Calculations with r2SCAN in VASP 6.6.1 are used to search 16 crystals that contain iridium for one with a Young's modulus of 293.58 GPa, within 10.00 GPa. Only one candidate is calculated at a time.

For each candidate, the formation energy has been calculated previously. These values are collected in the table.

\begin{tabular}{lrr}
\hline
candidate & structure & formation energy (eV/atom) \\
\hline
IrO2 & Pa-3 & -0.8605 \\
AlNiCuIr & Pmmm & -0.4247 \\
Al4GaIr5 & P4/mmm & -0.9379 \\
ZrMnIrGe & F-43m & -0.3769 \\
GaIr & CsCl type & -0.4448 \\
HfTaIr6 & Fm-3m & -0.8306 \\
AlIr & CsCl type & -1.0643 \\
HfMnIrGe & F-43m & -0.4262 \\
ThIr2 & cubic Laves & -0.8879 \\
Al2Ir & antifluorite & -0.8015 \\
IrRuO4 & I4\_1md & -1.0941 \\
IrO2 & I4\_1/amd & -0.6290 \\
NiIrSi4 & P4/mmm & -0.4685 \\
IrO2 & rutile & -0.9399 \\
IrGe & Pnma & -0.3536 \\
Co2IrSn3 & Cmmm & -0.0607 \\
\hline
\end{tabular}

Among crystals that contain iridium, a higher formation energy has mostly been found to go with a lower Young's modulus. The choice of candidates is guided accordingly.

IrGe is calculated first. The result is 188.01 GPa. As the result is too low, IrO2 (I4_1/amd) is taken next, its formation energy of -0.6290 eV/atom being lower. The calculation gives 210.30 GPa. Since the result falls short of the target, the next candidate should have a lower formation energy. Al4GaIr5 is chosen (-0.9379 eV/atom), and 279.22 GPa is obtained. From a linear estimate based on the last two results, the target should be met at a formation energy near -1.0023 eV/atom. The closest candidate left is AlIr, with -1.0643 eV/atom, for which 291.66 GPa is obtained. This crystal meets the target within the tolerance, and no further candidates are examined after four runs.